The strain along [010] under uniaxial stress that gives Al4NiCuIr2 (Cmmm) a chosen mean nearest-neighbour distance

At which strain along [010] under uniaxial stress does the mean nearest-neighbour distance of Al4NiCuIr2 (Cmmm) reach 2.513 Å? A deviation of 0.001 Å is allowed. The runs use LDA in SIESTA 5.4.2. The settings at which a calculation may be performed are restricted to -1.2, 0, +1.2 and +2.4 %.

Start at 0 %. The result is 2.505 Å.
So far the result was too low. It is known that stretching a crystal usually moves its atoms apart. That pointed to +2.4 % as the next setting. The run gave 2.513 Å.
This is within the tolerance. The search ends here.